**Finding a crystal with a chosen maximum zone-centre phonon frequency without LO shift among crystals of three elements**

The task is to find, among 16 crystals of three elements, a crystal with a maximum zone-centre phonon frequency without LO shift of 125.7 cm⁻¹, to within 20.0 cm⁻¹. Each candidate is calculated separately with PBE in VASP.

Before we begin, it helps to see what is known. Earlier calculations give the following mean nearest-neighbour distances for the candidates.

```
candidate,mean nearest-neighbour distance (Å)
NbWO4 (Cmmm),2.009
ZrTa2Si6 (C222),2.607
Cr3GaN (Pm-3m),2.069
MgZn4O5 (R-3m),2.154
YRuBi (half-Heusler),2.887
Cd2PbSe3 (P-3m1),2.915
WSiGe (I4mm),2.649
SrMgTe4 (P2_1/c),2.921
Al3InP4 (Amm2),2.402
Al2NiRu (Heusler),2.554
LiMgCd (half-Heusler),2.819
La3C2I (P-3m1),2.790
K4NaCl5 (I4/m),3.018
Cd2SeS (Pmn2_1),2.598
Al2GaP3 (P3m1),2.382
K2InTl (F-43m),3.555
```

We can make use of earlier results for crystals of three elements. In those, the mean nearest-neighbour distance and the maximum zone-centre phonon frequency without LO shift mostly move in opposite directions, so a larger mean nearest-neighbour distance points to a lower maximum zone-centre phonon frequency without LO shift.

We begin with Al2GaP3. Its maximum zone-centre phonon frequency without LO shift comes out as 433.0 cm⁻¹. Too high. To bring the value down, we move to a larger mean nearest-neighbour distance. The next candidate is K4NaCl5 with 3.018 Å, and it gives 160.5 cm⁻¹. We are above the target, so the next crystal should have a larger mean nearest-neighbour distance. K2InTl fits, with 3.555 Å, and gives 123.0 cm⁻¹. We are now within the tolerance, so this is the crystal the search was meant to find.